Which pressure gives H5SeC9ClO (P-1) the wanted lattice parameter c

The task for H5SeC9ClO (P-1) is to find the pressure that brings its lattice parameter c to 10.9304 Å, within 0.0200 Å, using r2SCAN+D3(BJ) calculations in the unnamed code. We can run at 0, 1, 2 and 4 GPa, with nothing in between.

At 0 GPa, the first calculation returns 11.2893 Å.

Because pressure usually shortens the lattice parameters, a value that is too high means stepping toward 1 GPa. Result: 11.1544 Å.

Drawing a straight line through the two latest results puts the target at about 2.7 GPa, so 2 GPa is used as the nearest available setting. Result: 11.0646 Å.

A straight line through the last two runs reaches the target near 3.5 GPa. The nearest available setting is 4 GPa, which gives 10.9329 Å.

This meets the tolerance. Search finished.

Below is the full list of runs, kept in the order in which they were done.

```
pressure (GPa)	c (Å)
0	11.2893
1	11.1544
2	11.0646
4	10.9329
```